## Selection of a crystal with a given band gap from films that contain aluminium

Using CP2K 2026.2 and optB88-vdW, the band gap is calculated for candidates from a set of 8 films that contain aluminium, one at a time, until a value within 0.090 eV of 1.404 eV is found.

Values of mean nearest-neighbour distance for all candidates are available from earlier calculations and are given in the table.

| candidate | crystal structure | film | mean nearest-neighbour distance (Å) |
|---|---|---|---|
| Al2CuAgAu(001) | – | 9 Å, Au at the surface | 2.5535 |
| Y2ScAlO6(11-20) | – | 8 Å, O at the surface | 1.9739 |
| Y6Sc3Al3Se4O14(11-20) | – | 8 Å, Se at the surface | 2.0526 |
| Al2NiCuAg(001) | – | 9 Å, Ni at the surface | 2.4131 |
| AlCu2Sn(10-10) | – | 7 Å, Al at the surface | 2.5073 |
| Al2CuAg2(001) | – | 9 Å, Ag at the surface | 2.6276 |
| Al4SbAs2P(010) | Cm | 8.1 Å | 2.4415 |
| AlInSbN(11-20) | P3m1 | 3.9 Å | 2.0827 |

Among films that contain aluminium, a larger mean nearest-neighbour distance has mostly gone with a smaller band gap in earlier results. The next candidate is chosen on this basis. Starting with Y6Sc3Al3Se4O14(11-20), the calculation yields a band gap of 2.352 eV. The value is too high. AlInSbN(11-20), with its larger mean nearest-neighbour distance of 2.0827 Å, is calculated next and yields 1.379 eV. This crystal meets the criterion, which concludes the search.